# Identification of a crystal with a prescribed electron affinity among films that contain aluminium

Calculations with PBE in VASP are used to find, among 13 films that contain aluminium, a crystal whose electron affinity equals 5.5 eV to within 0.1 eV. Only one candidate is calculated at a time. The candidates are listed below together with their band gap, taken from earlier calculations.

| candidate | crystal structure | film | band gap (eV) |
|---|---|---|---|
| AlTlAsP(010) | Pm | 10.4 Å | 0.868 |
| AlCuS2(110) | I-42d | 3.8 Å | 2.615 |
| HfAl2CdO6(11-20) | P-3m1 | 6.8 Å | 2.182 |
| AlP(110) | zinc blende | 3.9 Å | 2.295 |
| AlGa4As5(100) | I-4 | 9.1 Å | 0.912 |
| Al2Ga2AsP3(11-20) | R3m | 7.9 Å | 1.287 |
| Al2CO(11-20) | P-6m2 | 6.9 Å | 2.245 |
| Ga3AlN4(010) | Cm | 8.0 Å | 1.809 |
| AlIn2Cu3O6(100) | C2/m | 7.1 Å | 0.164 |
| AlIn2SbP2(010) | Imm2 | 4.3 Å | 0.865 |
| Al2AsP(010) | Cm | 17.9 Å | 1.069 |
| AlB2N3(100) | Imm2 | 6.8 Å | 2.250 |
| Al2GaSb3(11-20) | P3m1 | 4.4 Å | 1.292 |

Among films that contain aluminium, earlier results indicate that the electron affinity is mostly smaller where the band gap is larger. This trend was used in selecting candidates.

1. The first candidate is HfAl2CdO6(11-20), for which an electron affinity of 3.3 eV is obtained.
2. As the value falls short of the target, a candidate with a smaller band gap is chosen, namely AlIn2Cu3O6(100) (0.164 eV), which yields 5.5 eV.

As this value lies within the tolerance of the target, the search among the crystals was concluded with this candidate.